**A target Young's modulus among crystals of space group Cmcm**

Using UPET with PET-OMat-S, we calculate the Young's modulus of 14 crystals of space group Cmcm one at a time until one comes within 10.00 GPa of 307.60 GPa.

The table below summarizes what earlier calculations give for the mean nearest-neighbour distance of each candidate.

| candidate | mean nearest-neighbour distance (Å) |
|---|---|
| Hf3CN2 | 2.2727 |
| CoHSe2 | 2.0718 |
| Na9Ga4 | 2.9745 |
| ZrV2C | 2.2803 |
| Fe3B | 2.1018 |
| YRe2GeC | 2.2227 |
| MoSiGe | 2.6463 |
| NiAgAu2Sn2 | 2.7395 |
| Li2In | 2.8197 |
| CoNi2B3 | 1.9458 |
| Li2AgSb | 2.7846 |
| Si3C | 1.9387 |
| Ni2AuSn | 2.6225 |
| NaMgVO4 | 1.8520 |

For crystals of space group Cmcm, a larger mean nearest-neighbour distance has mostly gone along with a lower Young's modulus in earlier results. That trend guides which candidate to try.

The search opens with Ni2AuSn, and its Young's modulus is 91.78 GPa. Too low, so a smaller mean nearest-neighbour distance is called for. The next choice is CoNi2B3, at 1.9458 Å, and it yields 302.78 GPa. That makes it the crystal the search was after, and it ends after two runs.